Task: among 13 crystals of space group P-3m1, find one with a refractive index of 2.04 ± 0.04. Candidates are calculated one by one with PBE in VASP.

Values of minimum direct gap for the candidates are known from earlier calculations and are given in the following table.

```
candidate	minimum direct gap (eV)
KAu3O2	1.8
La2O3	4.0
Lu2SO2	3.1
ScAl2GaO6	3.2
Rb2ZrF6	6.9
NaLiNb2O4	1.6
Mg2GeO4	3.3
LaScAl2O6	3.9
Rb2TiF6	4.9
CsInI2	2.6
SrMg2N2	1.7
LaLu2YO6	3.2
YScAl2O6	4.1
```

Previous results show that, for crystals of space group P-3m1, the minimum direct gaps and refractive indices mostly move in opposite directions: a larger minimum direct gap goes with a lower refractive index. The choice was made accordingly.

The first candidate is NaLiNb2O4. Its refractive index comes out as 2.89. To bring the value down, Rb2TiF6 is calculated (minimum direct gap 4.9 eV, larger): 1.51. The target corresponds, by a straight line through the two latest results, to a minimum direct gap of about 3.6 eV. LaScAl2O6 is closest at 3.9 eV. It gives 2.04. Result accepted: LaScAl2O6, with 2.04 against a target of 2.04, after three runs in all.